**Control of band gap in BaHCl (P4/nmm) by pressure**

The aim is to find the pressure at which BaHCl (P4/nmm) has a band gap of 3.89 eV, within 0.04 eV. The band gap is calculated with r2SCAN in the unnamed plane-wave code. The available settings are limited to -2, -1, 0, 3, 7, 15, 30, 50, 75 and 100 GPa.

At 0 GPa, the first run yields 3.79 eV.
Being below the target, this result alone does not show which way to move. A run at 15 GPa gives 2.72 eV.
The last two runs, joined by a straight line, point to about -1.4 GPa. At -1 GPa, the nearest available setting, the result is 3.88 eV.
The result lies within the tolerance, so the search stops here.

The table below lists all runs described above, in the order in which they were performed.

| pressure (GPa) | band gap (eV) |
|---|---|
| 0 | 3.79 |
| 15 | 2.72 |
| -1 | 3.88 |